Locating a given effective hole mass among crystals that contain aluminium

The aim is to identify, among 15 crystals that contain aluminium, a crystal whose effective hole mass is 1.06 mₑ to within 0.06 mₑ. Candidates are calculated one after another with PBEsol using the unnamed plane-wave code. Each candidate's minimum direct gap has already been calculated. The values are given in the table below.

| candidate | minimum direct gap (eV) |
|---|---|
| NaAlTe2 (I-42d) | 2.15 |
| LaScAl2O6 (I-42m) | 3.10 |
| Sc2AlInO6 (R3) | 3.85 |
| AlAg2BS4 (I-4) | 2.16 |
| AlGa3As2P2 (Cm) | 1.17 |
| Al4AsP3 (Amm2) | 1.32 |
| AlGa4As4P (Cm) | 0.94 |
| ScAlAsN (P3m1) | 1.63 |
| Al4In3As4P3 (R3m) | 0.84 |
| Al3InO6 (R3) | 3.74 |
| Al5In3P8 (Cm) | 1.50 |
| Al2InAsP2 (Cm) | 1.59 |
| Al2GaN3 (Cmc2_1) | 3.29 |
| Sr3Al2O6 (I4/mmm) | 2.27 |
| AlGaP2Se8 (C2) | 1.38 |

In earlier results for crystals that contain aluminium, the effective hole mass was mostly larger when the minimum direct gap was larger. This tendency is used to select among the candidates. For Al2InAsP2, the first crystal calculated, the effective hole mass is 0.25 mₑ. This result is too low. A crystal with a larger minimum direct gap is therefore next. This is LaScAl2O6, with a minimum direct gap of 3.10 eV. It gives 1.01 mₑ. This crystal is the one that was sought, and the search ends here.